Here we look for a pressure that brings the mean nearest-neighbour distance of BaSrZr2O6 (P4/mmm) to 2.2326 Å. The tolerance is 0.0010 Å. The runs use PBEsol in SIESTA. Pick from 0, 1.5, 3, 4.5 and 6 GPa. Those are the only settings we can run.

At 0 GPa, the first run gives 2.2525 Å. With the value too high, we look to what we know: pressure usually brings the atoms closer together. This points to 3 GPa, which gives 2.2390 Å. Draw a straight line through the last two results. It hits the target near 4.4 GPa. We run at 4.5 GPa, the closest setting we have, and get 2.2326 Å. The search ends here, after three runs, since this result meets the target within the tolerance.